## Searching crystals that contain magnesium for a target band gap

Which of 11 crystals that contain magnesium has a band gap of 1.079 eV, within 0.100 eV? The band gap is calculated with PBE+D3(BJ) in GPAW for one candidate at a time. The geometries come from an earlier relaxation with PBE. The following table gives the known mean atomic mass of every candidate.

```
candidate	mean atomic mass (u)
Mg3ZnSi4N8 (P1)	22.67
MgZn2CdO4 (Cm)	41.43
MgSnN2 (P-6m2)	42.76
Mg2Sb3 (P-3m1)	82.78
MgGa2O4 (Imma)	32.54
NaMgBO3 (C2/c)	17.68
MgSiO3 (R32)	20.08
MgCd2Te3 (P3m1)	105.32
Mg4Te3Se (P3m1)	69.87
MgZn5O6 (R3)	37.27
MgGeO3 (I4/mcm)	28.99
```

Previous results for crystals that contain magnesium show mean atomic mass and band gap mostly moving in opposite directions, those with a higher mean atomic mass having a smaller band gap. This guides the selection.

For MgSnN2, the first candidate, the calculated band gap is 0.000 eV. Since the value is too low, Mg3ZnSi4N8 is chosen next for its lower mean atomic mass of 22.67 u. It yields 3.603 eV. A straight line through the last two results puts the target at a mean atomic mass of about 36.74 u. Among the crystals left, MgZn5O6 comes nearest, with 37.27 u, and it gives 1.130 eV. It is thus the crystal that was looked for.